Al2GaB3N6 (P3m1): reaching a target density by varying the pressure

The aim is a density of 4.114 g/cm³ for Al2GaB3N6 (P3m1), within 0.009 g/cm³, by changing the pressure. Each setting was calculated with rev-vdW-DF2, using Quantum ESPRESSO. Keep in mind that we can only run the calculations at 0, 2, 4 and 6 GPa, so the answer has to be one of those settings.

I started at 0 GPa, which gives 3.994 g/cm³. The current result is too low, and pressure raises the density. Putting those two together, the next setting to try was 4 GPa. It gave 4.091 g/cm³. Still not there, although the change went the right way. The next setting is 6 GPa, further on, and it gives 4.135 g/cm³. Between 4 GPa and 6 GPa there is no setting left to try, and neither result is within the tolerance of the target. The target, 4.114 g/cm³, lies between them. The nearest result is that of 6 GPa, 4.135 g/cm³, and a linear interpolation puts the crossing at about 5.0 GPa.